For Ta2O5 (C2/c), the share of Ta replaced by V that gives a volume per atom of 11.38 Å³ within 0.09 Å³ is determined with CHGNet 0.3.0, using the chgnet package. Only the settings 0, 25, 50, 75 and 100 % are available for runs.

At 100 %, a value of 10.74 Å³ is obtained in the first run. 75 % was chosen next and gave 11.41 Å³. It was selected because the first run, made at an extreme setting, gave a value that was too low, which leaves only the settings on one side. The result is close enough to 11.38 Å³, so the search is ended. In total, two runs were made.